The question was which of 10 crystals that contain carbon has a density of 6.9 g/cm³, within 0.2 g/cm³. The density had to be calculated with PBEsol+D3(BJ) in VASP for one candidate at a time.

The mean atomic mass is already known for every candidate and is listed below:

| candidate | structure | mean atomic mass (u) |
|---|---|---|
| KCdCClO3 | P-6m2 | 35 |
| As2TeC2 | P-3m1 | 60 |
| KCdCO3F | P-6m2 | 33 |
| CO2 | I-4m2 | 15 |
| CO2 | Pnma | 15 |
| GeC | P3m1 | 42 |
| SnC | wurtzite | 65 |
| KCdHCO3 | P-6m2 | 30 |
| SiGe2C3 | P3m1 | 35 |
| SnC | P6_3mc | 65 |

To choose the next candidate, I relied on earlier results for crystals that contain carbon: those with a higher mean atomic mass mostly show a higher density.

Starting with CO2 (Pnma), I obtained a density of 1.7 g/cm³. As the value was too low, I moved to SnC (wurtzite), whose mean atomic mass of 65 u is higher. It gave 6.9 g/cm³. The search can stop here, as this crystal matches the target value, 6.9 g/cm³.